The problem is to find which of 9 point defects in crystals that contain arsenic has a substitution energy of 0.26 eV, within 0.06 eV. The substitution energy is calculated with PBE+D3(BJ) in VASP, for one candidate at a time. The change in volume per atom of each candidate is known from earlier calculations and is listed in the following table.

```
candidate,crystal structure,defect,change in volume (%)
RhAsI,P3m1,"Ge-doped, cell of 27 atoms",0.3
Al3AsP2,P3m1,"Se-doped, cell of 48 atoms",0.5
VAsO5,Pmn2_1,"Mo-doped, cell of 28 atoms",-2.4
Sb2AsS2,C2/m,"Te-doped, cell of 30 atoms",0.8
Sb2As2Te3Se3,R3m,"Bi-doped, cell of 30 atoms",1.0
TaAsCl,P-6m2,"Te-doped, cell of 24 atoms",1.5
GaAlAs2,P-4m2,"Cd-doped, cell of 32 atoms",1.2
Al2B2AsPN2,P-6m2,"Se-doped, cell of 32 atoms",-0.6
As4P,Cm,"Ge-doped, cell of 30 atoms",-0.3
```

Earlier results for point defects in crystals that contain arsenic show that those with a larger change in volume per atom mostly have a higher substitution energy as well. This guides the choice of the next candidate. The first calculation, for Ge-doped As4P, yields a substitution energy of 0.05 eV. Too low a value calls for a larger change in volume per atom. The next candidate is Ge-doped RhAsI, at 0.3 %, and it yields 0.24 eV. This meets the requirement, and the search is complete after two runs.